## Band gap among crystals that contain scandium

We search 13 crystals that contain scandium for a band gap of 0.6 eV, within 0.1 eV. The calculations use LDA in Quantum ESPRESSO. One candidate is done at a time.

We start from known values. Earlier calculations give the following formation energy for the candidates:

```
candidate	structure	formation energy (eV/atom)
KScO2	R-3m	-3.1473
Sc3In2N5	Immm	-1.3601
Sc2Ru2AsP	P-6	-1.1204
ScGaO3	R3c	-3.0267
ScAl4InN6	Cm	-1.4626
LaSc3As4	Pm-3m	-1.3315
ScTi3N4	Pm-3m	-2.2062
ScNbO4	P-4m2	-3.3803
La2ScHf	Pmm2	0.2180
Sc3AlPb	Pm-3m	0.0558
ScAlN2	C2/m	-1.8562
Sr2ScNbO6	Amm2	-3.4665
YSc2In2N5	R3m	-1.3490
```

In crystals that contain scandium, the band gap is mostly smaller where the formation energy is higher. Earlier results show this, and we use it to choose.

1. The first candidate is Sc3In2N5. Its band gap comes out at 0.9 eV.
2. The last result is too high. So a crystal with a higher formation energy is next: LaSc3As4, with -1.3315 eV/atom. It gives 0.0 eV.
3. The last result is too low. So a crystal with a lower formation energy is next: YSc2In2N5, with -1.3490 eV/atom. It gives 0.6 eV.

The result is within the tolerance. The search ends with this crystal.